This entry searches 13 crystals of space group R3 for an elastic constant C12 of 155.01 GPa. A deviation of 5.00 GPa is accepted. Each candidate is calculated in turn with SevenNet-0+D3(BJ) in SevenNet. The following table shows the formation energy for each candidate. The values come from earlier calculations.

<table>
<tr><th>candidate</th><th>formation energy (eV/atom)</th></tr>
<tr><td>KLiTaNbS6</td><td>-1.04</td></tr>
<tr><td>MgZnSn2O6</td><td>-1.94</td></tr>
<tr><td>LiTa2AuO6</td><td>-2.23</td></tr>
<tr><td>Mg2TiSiO6</td><td>-2.92</td></tr>
<tr><td>AlIn6Sb7</td><td>-0.04</td></tr>
<tr><td>Sc3AlO6</td><td>-3.50</td></tr>
<tr><td>Sc3BiO6</td><td>-3.06</td></tr>
<tr><td>Sc2I3Br3</td><td>-1.82</td></tr>
<tr><td>Cd2SiGeO6</td><td>-1.81</td></tr>
<tr><td>Mg2SiSnO6</td><td>-2.50</td></tr>
<tr><td>MgGeBr6</td><td>-1.14</td></tr>
<tr><td>Sc2Br3Cl3</td><td>-2.17</td></tr>
<tr><td>MgCdGe2O6</td><td>-1.90</td></tr>
</table>

This search draws on earlier results for crystals of space group R3. In those, the elastic constant C12 was mostly lower when the formation energy was higher. The next candidate is chosen accordingly. For Sc3BiO6, the first candidate, the elastic constant C12 is 131.35 GPa. The result falls short. Next comes Sc3AlO6, with a lower formation energy of -3.50 eV/atom. The calculation gives 158.00 GPa. This result meets the target of 155.01 GPa. The search ends with this crystal.